Pt8Si7Ge (Pm): adjusting biaxial strain in the (010) plane to obtain a required mean nearest-neighbour distance

This brief records a search for the biaxial strain in the (010) plane that brings the mean nearest-neighbour distance of Pt8Si7Ge (Pm) to 2.4166 Å, to within 0.0009 Å, using r2SCAN as implemented in VASP 6.6.1. The runs were restricted to -2.25, -1.5, -0.75 and 0 %, and no other settings can be evaluated.

At 0 %, the initial calculation yields 2.4230 Å.

At this stage the result is too high. It is known that stretching a crystal usually moves its atoms apart. The search therefore moves to -0.75 %, where the value is 2.4183 Å.

The change was in the right direction but insufficient. Continuing to -2.25 % yields 2.4094 Å.

Between -2.25 % and -0.75 % the target must be crossed, and -1.5 % is therefore taken next. It returns 2.4138 Å.

Although the target of 2.4166 Å lies between the results for the neighbouring settings -1.5 % and -0.75 %, neither is within the tolerance. The closest result belongs to -0.75 %, namely 2.4183 Å. By linear interpolation, the target would be reached at approximately -1.03 %.